This search covers 14 films with (100) faces. The aim is an ionisation energy of 9.2 eV, with a tolerance of 0.2 eV, and the ionisation energy is computed with r2SCAN+rVV10 in VASP for one candidate at a time. Before these calculations, the structures had already been relaxed with PBEsol. For each candidate, the band gap is known from previous calculations, as listed below.

\begin{tabular}{lrrr}
\hline
candidate & crystal structure & film & band gap (eV) \\
\hline
BaZnAsF(100) & P4/nmm & 8.4 Å & 1.343 \\
MgZn4S5(100) & I-4 & 8.6 Å & 2.133 \\
YbH2(100) & Pnma & 11.3 Å & 3.498 \\
SiO2(100) & rutile & 8.4 Å & 5.462 \\
SnPb4Se5(100) & I4/mmm & 4.3 Å & 1.561 \\
SnO2(100) & rutile & 11.9 Å & 2.019 \\
Bi2Se3(100) & Pnma & 5.8 Å & 1.266 \\
CsInSe3(100) & P2\_1/c & 8.0 Å & 2.198 \\
SiSn(100) & Ama2 & 8.4 Å, H-capped & 1.240 \\
LaTeF(100) & P4/nmm & 10.6 Å & 1.571 \\
Sr2Ca2SiGe(100) & Pmn2\_1 & 9.8 Å & 0.406 \\
ZrO2(100) & P4\_2/nmc & 9.0 Å & 3.485 \\
Ga2O3(100) & C2/m & 17.9 Å & 2.867 \\
BaTe3(100) & P-42\_1m & 15.8 Å & 1.085 \\
\hline
\end{tabular}

A useful guide comes from earlier results for films with (100) faces: where the band gap is larger, the ionisation energy is mostly higher as well.

Our first calculation was for LaTeF(100). Its ionisation energy is 4.5 eV.

Too low. We therefore moved to a larger band gap and took YbH2(100), with 3.498 eV. It yields 5.8 eV.

That is too low, so the next candidate should have a larger band gap. We chose SiO2(100), whose band gap is 5.462 eV, and it gives 9.2 eV.

This crystal is the one we were looking for, so the search stops here.